We look for the strain along [11-20] under uniaxial stress that brings the minimum direct gap of Mo2TeSe3 (P3m1) to 1.111 eV, with a tolerance of 0.004 eV, using PBE+D3(BJ) calculations in GPAW. The set of available settings is limited to -1, -0.5, 0, +0.5 and +1 %.

A first run at 0 % yields 1.102 eV. This is too low. With only one run it is not clear which way to go, so a second run is made at +0.5 %. It gives 1.080 eV. This was the wrong direction. A run at -0.5 %, on the other side, yields 1.123 eV. Neither -0.5 % nor 0 % gives a result within the tolerance, even though the target of 1.111 eV lies between them and they are adjacent settings. The closest result is that of 0 %, namely 1.102 eV, and a linear estimate places the target at about -0.21 %.